A worked example: the density of PbTe (rock salt) as a function of the share of Te replaced by Se

Using LDA in CP2K, we will search for the share of Te replaced by Se at which the density of PbTe (rock salt) comes to 8.678 g/cm³, allowing a deviation of 0.004 g/cm³. You cannot pick any value you like here. Runs are possible at 0, 25, 50, 75 and 100 %, and at no other settings.

Our first try is at 100 %, and it gives 8.782 g/cm³. At this point the search has one direction open: the first run used an end setting and its value was too high. So 50 % is next, and it gives 8.711 g/cm³. A straight line through the last two runs reaches the target at about 27 %. The nearest available setting is 25 %, which gives 8.686 g/cm³.

That moved toward the target but fell short. The next run is at 0 %, further along, and gives 8.677 g/cm³. We are now within the tolerance, which ends the search after four runs. To hit 8.678 g/cm³ exactly, interpolation between the runs points to a setting of about 2.8 %.